The task is to find which of 9 crystals of three elements has a degree of spin polarisation near the Fermi level of 12 %, within 3 %. The degree of spin polarisation near the Fermi level is calculated for one candidate at a time with SCAN in VASP 6.6.1. Structural relaxation preceded the calculations and was carried out with PBEsol. For each candidate, the mean atomic mass is known in advance. The values are as follows.

```
candidate	mean atomic mass (u)
Fe3NiN (Pm-3m)	48
NbVO4 (Cmmm)	35
TaCrC2 (R-3m)	64
Fe4TeSe3 (Pmm2)	73
CoRhRu (P3m1)	88
NbRuO4 (Cmmm)	43
SrRuO3 (cubic perovskite)	47
Cs2CrCl4 (I4/mmm)	66
Mn2FeCo (P4/mmm)	56
```

Among crystals of three elements, a higher mean atomic mass has in earlier results mostly gone with a lower degree of spin polarisation near the Fermi level, and the choice is made accordingly.

Starting with TaCrC2, the calculated degree of spin polarisation near the Fermi level is 31 %. This is above the target, so a crystal with a higher mean atomic mass is taken next: Fe4TeSe3, with a mean atomic mass of 73 u. It gives 28 %. As the result lies above the target, CoRhRu is chosen next for its higher mean atomic mass of 88 u. It yields 11 %. This meets the target within the tolerance, and the crystal sought is thus identified.